Choice of strain along [001] under uniaxial stress for a set uniaxial stress of Eu2TeS (P4/mmm)

Which strain along [001] under uniaxial stress gives Eu2TeS (P4/mmm) a uniaxial stress of -1.0 GPa? The tolerance is 0.2 GPa. Runs with MACE-MPA-0 in MACE 0.3.16 settle this. Each run must use one of the settings -2, -1, +1 and +2 %.

Run one is at +1 %. It gives 0.9 GPa. The result up to now is too high. The relevant fact is that more stretching needs more tensile stress. This points toward -1 %. At -1 % the value is -1.1 GPa. This is close enough to the target. No further runs are needed.